The task was to determine at which pressure TiTaSi3Ge (C2) has a lattice parameter b of 8.349 Å to within 0.007 Å. I answered it with PET-OMat-S runs in UPET 0.3.1. I can only run calculations at the following settings: 0, 1.5, 3, 4.5 and 6 GPa.

At 0 GPa, the first result was 8.421 Å. The last value was too high. Because pressure usually shortens the lattice parameters, I chose 1.5 GPa for the next run, and it gave 8.385 Å. A straight line through the last two runs reaches the target at about 3.0 GPa. The nearest available setting is 3 GPa, which gave 8.352 Å. The result lies within the tolerance of the target, so no further runs are needed.

The following table gives each run I performed, in the order in which it was done.

| pressure (GPa) | b (Å) |
|---|---|
| 0 | 8.421 |
| 1.5 | 8.385 |
| 3 | 8.352 |